### A target net spin moment per atom among crystals of space group Fmmm

Goal: a net spin moment per atom of 1.484 μB, within 0.050 μB, among 10 crystals of space group Fmmm. Method: PBEsol in GPAW, applied to one candidate after another.

The density of states near the Fermi level of every candidate is known from earlier calculations. Here they are.

\begin{tabular}{lr}
\hline
candidate & DOS within 0.2 eV of the Fermi level (states/eV per atom) \\
\hline
CoNiB & 0.81 \\
NbMnB & 0.80 \\
CoPtB & 0.97 \\
FeCoB & 0.81 \\
FeNiB & 0.84 \\
Fe2Co3Pt3 & 0.85 \\
Co7Ir & 1.42 \\
MnHg2Sn2 & 0.37 \\
MnGa2Hg2 & 0.52 \\
CoPdB & 0.86 \\
\hline
\end{tabular}

Earlier results on crystals of space group Fmmm help here. Where the density of states near the Fermi level is higher, the net spin moment per atom is mostly larger. The next candidate is chosen on this basis. We start with CoPtB. The result is 0.357 μB. Too low. The next choice is Co7Ir, whose density of states near the Fermi level is higher, at 1.42 states/eV per atom. Its result is 1.437 μB. The target was 1.484 μB. This crystal meets it, so the search stops here.